This search looks for the pressure that brings the volume per atom of TiNiSi (half-Heusler) to 13.45 Å³ within 0.05 Å³, using VASP with r2SCAN. The set of settings that can be run is fixed to 0, 5, 10 and 15 GPa.

Running at 0 GPa first, we obtain 14.18 Å³. The current result is too high. It is known that pressure lowers the volume per atom, so the search continues with 5 GPa. This gives 13.79 Å³. A linear estimate from the last two runs suggests 9.4 GPa. The nearest setting on offer is 10 GPa, and it gives 13.46 Å³. That is close enough to 13.45 Å³, and the search ends after three runs.